**The lattice parameter c across crystals of space group P-31m that contain oxygen: a search for a set value**

Among 10 crystals of space group P-31m that contain oxygen, one with a lattice parameter c of 4.2438 Å to within 0.0400 Å is sought. Candidates are calculated one after another, using LDA in CP2K.

The following table lists the mean atomic mass, already known, for each candidate.

\begin{tabular}{lr}
\hline
candidate & mean atomic mass (u) \\
\hline
PbAs2O6 & 50.3 \\
HgAs2O6 & 49.6 \\
Si6O & 26.4 \\
NiP2O6 & 24.1 \\
CaAs2O6 & 31.8 \\
NiAs2O6 & 33.8 \\
PbSb2O6 & 60.7 \\
Sn6O & 104.0 \\
CdAs2O6 & 39.8 \\
NiSb2O6 & 44.2 \\
\hline
\end{tabular}

Earlier results for crystals of space group P-31m that contain oxygen show that those with a higher mean atomic mass mostly have a larger lattice parameter c. This guides the choice of candidates. The search begins with Sn6O, which gives 5.2397 Å. The result is too high. The next candidate therefore has a lower mean atomic mass: PbAs2O6, at 50.3 u, which gives 5.3640 Å. Against the rule of thumb, PbAs2O6 lies further from the target than the previous candidate. The mean atomic mass is therefore not the only factor, and the search goes on. Since the value exceeds the target, the search moves to a lower mean atomic mass and takes Si6O (26.4 u). Its result is 4.3363 Å. Joining the two latest results by a straight line gives a mean atomic mass of roughly 24.2 u for the target. Among those left, NiP2O6, with 24.1 u, lies nearest. Its result is 4.2749 Å. This meets the target within the tolerance, and the crystal sought is thus identified.